How to pick, from indium-doped crystals, a crystal with a chosen change in volume per atom

The task is to pick, from 11 indium-doped crystals, the one whose change in volume per atom is 2.386 % within 0.100 %. We work through the candidates one by one, using PBEsol in Quantum ESPRESSO 7.5. Before we start, it helps to look at the distance to the site's neighbours of each candidate, which is known from earlier calculations.

| candidate | crystal structure | defect | mean distance to neighbours (Å) |
|---|---|---|---|
| Ti2AlN | P6_3/mmc | In-doped, cell of 32 atoms | 2.917 |
| Sr2NiMoO6 | I4/m | In-doped, cell of 40 atoms | 2.097 |
| W2Si3C5 | R3m | In-doped, cell of 40 atoms | 2.117 |
| AlP | zinc blende | In-doped, cell of 32 atoms | 2.514 |
| SiGe5 | P3m1 | In-doped, cell of 24 atoms | 2.572 |
| Ba2ZrSnO6 | P4/mmm | In-doped, cell of 40 atoms | 2.135 |
| AlGa5P6 | P3m1 | In-doped, cell of 36 atoms | 2.508 |
| ZrHfTi2O8 | Pm | In-doped, cell of 24 atoms | 2.106 |
| WMoN2 | P3m1 | In-doped, cell of 32 atoms | 2.266 |
| Ba3LiN | P6_3/mmc | In-doped, cell of 30 atoms | 4.035 |
| K2Hg2BiSb | P-6m2 | In-doped, cell of 24 atoms | 2.838 |

For indium-doped crystals, earlier results suggest that a larger distance to the site's neighbours usually goes with a smaller change in volume per atom. This helps us decide which candidate to try.

Our first calculation is for In-doped AlGa5P6, with a result of 1.314 %.

To bring the value up toward the target, we try In-doped Ba2ZrSnO6, with a smaller distance to the site's neighbours of 2.135 Å. The result is 0.588 %.

The result for In-doped Ba2ZrSnO6 moved away from the target, against the rule of thumb. So the distance to the site's neighbours is not all that counts, and we go on with the search. To bring the value up toward the target, we try In-doped Sr2NiMoO6, with a smaller distance to the site's neighbours of 2.097 Å. The result is 2.976 %.

The result is above the target. Following the rule of thumb, we move to a larger distance to the site's neighbours and choose In-doped W2Si3C5 (2.117 Å), which gives 2.329 %.

This is within the tolerance of the target, so this crystal is the one we were looking for.